This page records a search among 12 single layers for an electron affinity of 4.127 eV, with a tolerance of 0.080 eV. Each candidate is calculated in turn with revPBE in GPAW 26.7.0. The geometries used here come from an earlier relaxation with PBEsol. The band gap of each candidate is already known from earlier calculations and is listed below.

```
candidate  band gap (eV)
SnSO4              4.513
BePO3              3.260
BePTe3             0.456
CrGeTe3            0.268
SnBi2Te4           0.781
GeSnSe4            0.318
MoS2               1.784
HfSe2              0.445
HfS2               1.160
ZrHfS4             1.135
HfSnS4             0.308
BePS3              2.181
```

Earlier results for single layers show that those with a larger band gap mostly have a smaller electron affinity, which guides the choice.

We start with HfSe2, which gives 4.852 eV.

This is above the target, so we move to a crystal with a larger band gap, namely HfS2 (1.160 eV), which gives 5.074 eV.

With HfS2, the result moves further from the target rather than closer, so the band gap alone cannot guide the search. We keep going. Since the value is too high, a crystal with a larger band gap comes next. That is BePO3, at 3.260 eV, and it yields 3.081 eV.

The last two results, taken on a straight line, reach the target at a band gap of approximately 2.158 eV. The candidate closest to this value is BePS3 (2.181 eV), for which the result is 3.723 eV.

From a straight line through the last two results, the band gap we want is about 1.502 eV. The nearest remaining candidate is MoS2 (1.784 eV), giving 4.050 eV.

That matches the target of 4.127 eV, and the search stops after five runs.